For VMnB2O6 (R-3), find the biaxial strain in the (0001) plane at which the density comes to 3.711 g/cm³ within 0.010 g/cm³. Each run is a calculation with MACE-MPA-0 in MACE. Results can be obtained for -1.2, 0, +1.2 and +2.4 %, and for no other settings.

Run one is made at 0 % and gives 3.790 g/cm³. Known from physics: stretching a crystal usually lowers its density. With the current value too high, the search moves to +2.4 % and obtains 3.683 g/cm³. The runs at 0 % and +2.4 % bracket the target. A run at +1.2 %, between them, gives 3.737 g/cm³. Neither +1.2 % nor +2.4 % gives a result within the tolerance, although the target of 3.711 g/cm³ lies between them and no setting exists in between. The nearer one is +1.2 %, which gives 3.737 g/cm³. Interpolating linearly, the target would be reached at about +1.8 %.